At which pressure does the volume per atom of ZnSe3N (C2/m) come to 17.916 Å³, within 0.090 Å³? Calculations with PBE+D3(BJ) in CP2K 2026.2 answer the question. For this question, the data set offers runs at 0, 1.5, 3 and 4.5 GPa and nowhere else.

Starting at 0 GPa, the calculation gives 19.706 Å³. So far the result is too high. Because pressure lowers the volume per atom, the next run uses 3 GPa and obtains 18.408 Å³. A linear estimate from the last two runs puts the target near 4.1 GPa. We run at 4.5 GPa, the closest setting available, and obtain 17.945 Å³. The target, 17.916 Å³, is reached within the tolerance, and the search stops.